This study seeks the pressure that brings the density of AlN (rock salt) to 4.145 g/cm³, within 0.004 g/cm³, by means of SevenNet-l3i5 calculations with SevenNet. Runs could be performed exclusively at 0, 1.5, 3 and 6 GPa, and no intermediate settings were considered.

We begin at 0 GPa, which gives 4.058 g/cm³. The value obtained so far is too low. Since pressure raises the density, the next run used 1.5 GPa, which gave 4.080 g/cm³. A linear estimate from the last two runs gives about 5.9 GPa. The nearest setting that can be used is 6 GPa, yielding 4.146 g/cm³. This value lies within the tolerance, and the search therefore ends after three runs.